### Crystals of four elements screened by mean nearest-neighbour distance

With MACE-MPA-0 in MACE, 9 crystals of four elements are calculated one at a time until a mean nearest-neighbour distance within 0.0300 Å of 2.0618 Å is found.

For each candidate the mean atomic mass is known in advance. The table gives these values.

```
candidate	structure	mean atomic mass (u)
Al3In3Co2Au2	Pm	94
Mn2FeSnC	P4/mmm	59
TaVCr3N5	Cm	46
LaGa2BO6	R32	39
LaVPb2O6	Pmm2	70
RbKLa2Te4	C2/m	114
LiHf2InO6	R3	57
ZrHf2TiO8	P-1	52
MgZnGe2O6	R3	33
```

Within crystals of four elements, the mean atomic mass and the mean nearest-neighbour distance have so far tended to rise together, those with a higher mean atomic mass mostly having a larger mean nearest-neighbour distance. This informs the selection. Candidate 1: MgZnGe2O6. Result: 1.9212 Å. The result falls short of the target. The next candidate therefore has a higher mean atomic mass: LaGa2BO6 (39 u), which gives 1.7650 Å. The outcome for LaGa2BO6 runs counter to the expected tendency. Clearly more than the mean atomic mass matters here. The search is continued. Since the value lies below the target, LiHf2InO6 is chosen for its higher mean atomic mass of 57 u. Its result is 2.0615 Å. This crystal meets the target of 2.0618 Å, which concludes the search after three runs.